Solving for the biaxial strain in the (001) plane at which ZrSiS (P4/nmm) reaches a target volume per atom

The question is at which biaxial strain in the (001) plane the volume per atom of ZrSiS (P4/nmm) reaches 16.707 Å³. A tolerance of 0.050 Å³ is allowed. Calculations with PBE in VASP 6.6.1 answer it. We can run the calculation at -2.4, -1.2, 0, +1.2 and +2.4 %, and at no other setting.

We start at 0 %. The result is 17.117 Å³. The value so far is too high. We know that stretching a crystal usually gives it more volume. The next setting is therefore -1.2 %. It gives 16.855 Å³. Draw a straight line through the last two points. It meets the target near -1.9 %. At -2.4 %, the closest setting, we get 16.692 Å³. The target of 16.707 Å³ is met within the tolerance. The search stops here.

All runs from the steps above are collected below in the order in which they were made.

| strain (%) | volume per atom (Å³) |
|---|---|
| 0 | 17.117 |
| -1.2 | 16.855 |
| -2.4 | 16.692 |